We want a crystal with a mean nearest-neighbour distance of 1.83 Å, within 0.03 Å, from a list of 11 crystals that contain zirconium. Method: LDA, program: CP2K 2026.2, one candidate per run. We already have the mean atomic mass for all candidates, listed here:

\begin{tabular}{lrr}
\hline
candidate & structure & mean atomic mass (u) \\
\hline
ZrTi3O8 & P-4m2 & 30.23 \\
ZrAlCu2 & Heusler & 61.32 \\
ZrNiGe2 & Pmn2\_1 & 73.79 \\
ZrTiAl4O10 & Amm2 & 25.44 \\
ZrTiSi2 & P2\_1/m & 48.82 \\
Zr2Ti3N5 & C2/m & 39.61 \\
Zr2Pb3S7 & I4/mmm & 85.71 \\
ZrSeS & P3m1 & 67.42 \\
Zr2Se3S & P3m1 & 75.24 \\
ZrTiS4 & P-4m2 & 44.56 \\
Zr5C2N3 & R-3m & 52.22 \\
\hline
\end{tabular}

Among crystals that contain zirconium, a higher mean atomic mass mostly goes with a larger mean nearest-neighbour distance in earlier results. We use that to guide the choice.

Starting with Zr2Ti3N5: 2.11 Å.

Since the value exceeds the target, the next candidate is ZrTiAl4O10, whose mean atomic mass is lower at 25.44 u. Its result is 1.85 Å.

That settles it: this is the crystal we were looking for.